We determine the pressure at which the bulk modulus of CdTe (zinc blende) reaches 51.2 GPa within 0.9 GPa, using PBEsol calculations in Quantum ESPRESSO. Calculations are available only at the following settings: 0, 1, 2 and 4 GPa.

An initial run at 0 GPa gives 41.4 GPa. With the first result, obtained at the end of the range, lying below the target, the remaining candidates all lie on one side. 2 GPa follows and yields 50.8 GPa. With this result inside the tolerance, the search concludes after two runs.